HgS (P3_221): adjusting the biaxial strain in the (0001) plane to obtain a set volume per atom

The aim of this part was to find the biaxial strain in the (0001) plane at which the volume per atom of HgS (P3_221) reached 23.80 Å³, within 0.05 Å³. To answer this, calculations were run with PBE+D3(BJ) in VASP 6.6.1. The only settings at which runs could be carried out were -3, -2, -1 and 0 %.

A first run was made at −1 %. It gave 23.50 Å³. At this point the value was too low. From physics, stretching a crystal usually gives it more volume. Following this, 0 % was run next and gave 23.81 Å³. This met the target of 23.80 Å³ within the tolerance, so the search was complete.